### Selecting among crystals that contain niobium by Debye temperature

To find a crystal with a Debye temperature of 495.07 K within 10.00 K among 14 crystals that contain niobium, candidates are calculated one after another with SevenNet-l3i5 in SevenNet.

Earlier calculations give the mean nearest-neighbour distance of each candidate, listed in the table below.

```
candidate                  mean nearest-neighbour distance (Å)
HfTi4NbN6 (P3m1)                                         2.152
TaNbC2 (Pmma)                                            2.245
TiTa2Nb5C4 (P3m1)                                        2.190
Nb4VN5 (I4/m)                                            2.123
Li2NbAsO6 (R-3)                                          1.904
TiNbAl4 (Amm2)                                           2.738
Cs4NbGaBr12 (R-3m)                                       2.819
TaNbP2 (Pmma)                                            2.515
BaNbO3 (cubic perovskite)                                2.249
TiTaNb2O8 (Pm)                                           1.975
TaNbW5Mo (R3m)                                           2.740
HfNbO4 (P2_1/c)                                          2.080
TaNbAsP (Imm2)                                           2.569
Ti2Ta3NbN6 (P-6m2)                                       2.184
```

For crystals that contain niobium, earlier results link a larger mean nearest-neighbour distance with a lower Debye temperature in most cases, which indicates where to look next.

The first candidate is Cs4NbGaBr12, with a Debye temperature of 87.72 K. The value is too low, which points to a smaller mean nearest-neighbour distance. The next candidate, HfNbO4 at 2.080 Å, gives 452.93 K. From a linear estimate, the target should correspond to a mean nearest-neighbour distance of about 1.995 Å. Next is TiTaNb2O8, whose mean nearest-neighbour distance of 1.975 Å is nearest to that, giving 495.09 K. This crystal meets the target of 495.07 K, so the search ends after three runs.